This search goes through 12 crystals of space group P2_1/c to find one with a formation energy of -2.53 eV/atom within 0.10 eV/atom. Candidates are calculated one by one using PBEsol in GPAW.

We start from the volume per atom of each candidate, which earlier calculations provide. The table shows the values.

<table>
<tr><th>candidate</th><th>volume per atom (Å³)</th></tr>
<tr><td>CuP2</td><td>15.738</td></tr>
<tr><td>HfSiO4</td><td>10.050</td></tr>
<tr><td>HfGeO4</td><td>10.956</td></tr>
<tr><td>NiSeS</td><td>15.458</td></tr>
<tr><td>BaSnS2</td><td>28.202</td></tr>
<tr><td>ZrHfSe4</td><td>24.397</td></tr>
<tr><td>WMoC</td><td>12.244</td></tr>
<tr><td>WO3</td><td>13.569</td></tr>
<tr><td>TaNO</td><td>10.605</td></tr>
<tr><td>CoCuTe4</td><td>21.331</td></tr>
<tr><td>TaNbO4</td><td>11.650</td></tr>
<tr><td>RbBSe3</td><td>26.316</td></tr>
</table>

The choice is guided by what earlier results show for crystals of space group P2_1/c: where the volume per atom is larger, the formation energy is mostly higher as well.

First we calculate RbBSe3 and get -0.55 eV/atom. To bring the result down, we choose WO3, whose volume per atom of 13.569 Å³ is smaller. Its result is -2.20 eV/atom. The last two results give a linear estimate of about 11.020 Å³ for the volume per atom. Of the crystals still left, HfGeO4 is closest at 10.956 Å³. Its result is -2.56 eV/atom. This is the crystal we were looking for, so the search stops here.